The task: find the pressure that gives YTaO4 (P2/c) a volume per atom of 12.762 Å³, within 0.030 Å³. We calculate with BLYP in SIESTA. Only a fixed set of settings is available: 0, 2.5, 5 and 7.5 GPa.

We begin with 0 GPa. This gives 13.038 Å³.
Our current result is too high. Because pressure lowers the volume per atom, we choose 2.5 GPa next. That run gives 12.770 Å³.
The result is within the tolerance, so no further run is needed.